**Searching crystals of space group P4_2/mnm for a wanted formation energy**

Here we have 11 crystals of space group P4_2/mnm, and we look for one with a formation energy of -1.88 eV/atom, within 0.08 eV/atom. The formation energy is calculated for one candidate at a time with r2SCAN in the unnamed plane-wave code. Earlier calculations give us the mean nearest-neighbour distance of every candidate, listed here:

```
candidate  mean nearest-neighbour distance (Å)
FeF2                                      1.98
Al2MoO6                                   1.89
GaN                                       1.92
MgSb2O6                                   1.99
CoF2                                      2.00
Ga2MoO6                                   1.92
MgCu4P2                                   2.34
V8N                                       2.20
In2MoO6                                   1.97
MgBi2O6                                   2.09
V2Al                                      2.47
```

We can use a trend seen in earlier results for crystals of space group P4_2/mnm. Those with a larger mean nearest-neighbour distance mostly have a higher formation energy, which tells us where to look.

We begin with Ga2MoO6, and the result is -2.01 eV/atom. Since the result is too low, the next candidate should have a larger mean nearest-neighbour distance. We take In2MoO6 (1.97 Å) and get -1.89 eV/atom. This is the one we were after, with the target of -1.88 eV/atom met, and the search ends after two runs.